We searched 9 crystals that contain lead for a Debye temperature of 200.75 K within 2.00 K, running PET-MAD-S 1.6 in UPET 0.3.1 on one candidate at a time.

The table below lists the volume per atom of each candidate from earlier calculations.

\begin{tabular}{lrr}
\hline
candidate & structure & volume per atom (Å³) \\
\hline
SnPbTeS & P4/mmm & 29.9 \\
Cs2CdPbCl6 & Fm-3m & 32.6 \\
Si11Pb & Cm & 21.5 \\
Ge2Pb3C & Cm & 27.3 \\
Pb3Se2S & P-3m1 & 28.6 \\
MgPbTeSe & R3m & 27.8 \\
CsPbI3 & cubic perovskite & 51.1 \\
Ge2PbTe3 & P-3m1 & 29.4 \\
Ge2SnPb & Pm & 30.5 \\
\hline
\end{tabular}

We relied on a trend seen earlier for crystals that contain lead, where those with a larger volume per atom mostly had a lower Debye temperature. The first candidate was Si11Pb, with a Debye temperature of 453.04 K. To bring the value down, we picked CsPbI3, with a larger volume per atom of 51.1 Å³, and obtained 110.89 K. The value fell short of the target, so we moved to a smaller volume per atom and took Cs2CdPbCl6 (32.6 Å³), which gave 177.80 K. The linear estimate pointed to a volume per atom of about 26.3 Å³. Among the remaining candidates, Ge2Pb3C was nearest with 27.3 Å³, and it gave 180.07 K. The results from four runs and the search rule narrowed the volume per atom of the wanted crystal to between 21.5 Å³ and 27.3 Å³. No untried candidate fell inside those bounds, so the search ended without a find. The closest value obtained was 180.07 K, for Ge2Pb3C.